This search looks for the strain along [11-20] under uniaxial stress that gives W2Te3Se (P3m1) a uniaxial stress of -3.692 GPa, within 0.300 GPa. Each run is a calculation with rev-vdW-DF2 in Quantum ESPRESSO. The calculations could be run only at -2.4, -1.2, +1.2 and +2.4 %.

At +1.2 %, the first calculation yields 1.635 GPa.

A known effect guides the next step: more stretching needs more tensile stress. The value so far is too high. So the search moves to -2.4 %. That run gives -3.610 GPa.

That is within the tolerance, so the search ends here.